Screening crystals that contain lead for a target elastic constant C33

In this protocol the elastic constant C33 of 10 crystals that contain lead is calculated one crystal after the other with MACE-MPA-0 in MACE until one of them reaches 172 GPa within 5 GPa.

Values of the formation energy from earlier calculations are available for all candidates and are listed below.

```
candidate	formation energy (eV/atom)
YPbPO (P4/mmm)	-1.29
ZnPb3Te4 (R-3m)	-0.35
Si2PbN4 (I-42d)	-0.32
Ge5Pb2C (P3m1)	0.54
HfTiPb2O6 (P4mm)	-2.60
Ge3Pb2C (P3m1)	0.55
BaCa2PbS (P4/mmm)	-1.01
Sn2PbO4 (P4_2/mbc)	-1.28
Sr2ZrPbO6 (P4/m)	-2.61
Ba2GePbO6 (P4/mmm)	-2.01
```

Earlier results for crystals that contain lead show that those with a higher formation energy mostly have a lower elastic constant C33, and this guides the choice of the next candidate. We begin with Sr2ZrPbO6, and the calculation gives 268 GPa. This is too high, so the next candidate should have a higher formation energy. We choose Sn2PbO4, whose formation energy is -1.28 eV/atom, and obtain 96 GPa. From the last two results on a straight line, the target lies at about -1.87 eV/atom in formation energy. The run on Ba2GePbO6 (-2.01 eV/atom) gives 197 GPa. Because the last result is too high, we move to YPbPO, whose formation energy of -1.29 eV/atom is higher. The calculation yields 170 GPa. The crystal therefore matches the target within the tolerance and is the one the search was looking for.